Search over biaxial strain in the (010) plane for a target density of WMo3S8 (Imm2)

The task is to find the biaxial strain in the (010) plane at which the density of WMo3S8 (Imm2) reaches 5.844 g/cm³, within 0.009 g/cm³. This is determined by calculations with PET-OMat-S+D3(BJ) in UPET 0.3.1. Calculations are available only at the following settings: -1, -0.5, 0, +0.5 and +1 %.

The search starts at 0 %, with a result of 5.748 g/cm³.
So far the value is too low. It is known that stretching a crystal usually lowers its density. The next setting is therefore -0.5 %, which gives 5.793 g/cm³.
A linear estimate from the last two points puts the target near -1.07 %. The run at -1 %, the closest available setting, gives 5.841 g/cm³.
This is within the tolerance, and the search ends.

For reference, the runs are tabulated below in the order in which they were carried out.

```json
[
  {"strain (%)": 0, "density (g/cm³)": 5.748},
  {"strain (%)": -0.5, "density (g/cm³)": 5.793},
  {"strain (%)": -1, "density (g/cm³)": 5.841}
]
```